## Finding a crystal with a given density among crystals that contain silicon

Which of 15 crystals that contain silicon has a density of 4.5 g/cm³, within 0.2 g/cm³? The density is calculated for one candidate at a time with MACE-MPA-0 in MACE 0.3.16.

The following table gives the mean atomic mass, already known, for each candidate.

```
candidate	structure	mean atomic mass (u)
Zr3Si3N8	C2	33.6
Ni3Pt3Si2Ge	Pm	98.9
Zr6AlSiC4	P-6m2	54.2
Hf2SiGeO8	I-4	48.8
Co3PdSi3Ge	Pm	55.0
SiGeSn2O8	Pmmn	38.8
Pd3Ru3Si2Ge	P-6	83.5
Co5Pt3Si8	Cm	69.0
ZrSi3O8	Cmmm	25.3
CoNiPtSi6	Imm2	53.5
SiSb2O5	Cmc2_1	44.0
CoRu2Si6	Immm	47.7
ZrHf2SiO8	R3m	50.4
Ta2Si3C5	P3m1	50.6
SiSnS4	P2	45.8
```

Earlier results for crystals that contain silicon show that those with a higher mean atomic mass mostly have a higher density. This guides the choice.

For ZrHf2SiO8, the first candidate, the calculated density is 8.1 g/cm³. The value is too high. Moving to a lower mean atomic mass, we take ZrSi3O8, whose mean atomic mass is 25.3 u, and obtain 4.5 g/cm³. That matches the target of 4.5 g/cm³, and the search among the crystals stops here.